We want the biaxial strain in the (0001) plane at which Si3Ge3N8 (R3) has a volume per atom of 10.667 Å³, give or take 0.020 Å³. The runs below use PBEsol in Quantum ESPRESSO 7.5. For this one, runs can be done at -1.5, -0.75, 0, +0.75 and +1.5 % and nowhere in between.

The first run, at +0.75 %, gives 10.559 Å³. The value so far is too low. Since stretching a crystal usually gives it more volume, the next setting to try is +1.5 %, and that gives 10.679 Å³.

That meets the target within the tolerance, and the search ends here. Between the runs, 10.667 Å³ itself would be hit at around +1.425 %.